Which of 8 crystals with the wurtzite structure that contain selenium has a lattice parameter a of 5.1829 Å, within 0.0200 Å? To answer this, the lattice parameter a is calculated for one candidate at a time with PET-MAD-S 1.6 in UPET. Known values of mean atomic mass for the candidates are as follows.

| candidate | mean atomic mass (u) |
|---|---|
| ZnSe | 72.18 |
| HgSe | 139.78 |
| CdSe | 95.69 |
| InSe | 96.90 |
| PbSe | 143.09 |
| MgSe | 51.64 |
| BeSe | 43.99 |
| CuSe | 71.26 |

Previous work on crystals with the wurtzite structure that contain selenium shows that a higher mean atomic mass usually goes with a larger lattice parameter a. Within crystals with the wurtzite structure that contain selenium, this serves as a guide when choosing which candidate to calculate.

1. The first candidate is ZnSe, with a lattice parameter a of 4.0008 Å.
2. The result is below the target, which points to a crystal with a higher mean atomic mass. PbSe, whose mean atomic mass is 143.09 u, gives 5.1835 Å.

Being within the tolerance, this crystal satisfies the search, and no further candidates are examined.